# Change in volume per atom of Sc3InN4 (Pm-3m) as a function of pressure

The aim here is to find the pressure at which Sc3InN4 (Pm-3m) has a change in volume per atom of -7.0 %, within 0.3 %. The change in volume per atom was calculated with MACE-MPA-0 in MACE. Only the settings 5, 10, 15 and 20 GPa are accessible in these calculations.

Starting at 5 GPa, we obtain -2.4 %. Because the first run was made at an extreme setting and its value came out too high, the search can move in one direction only. With 15 GPa, the result is -6.4 %. The value approached the target without reaching it, so the next run is further along, at 20 GPa. This yields -8.0 %. Settings 15 GPa and 20 GPa are adjacent, and their results enclose the target of -7.0 %. Neither is close enough, however. The best available choice is 15 GPa, which gives -6.4 %. Drawing a straight line between the two results, one would expect the target near 16.9 GPa.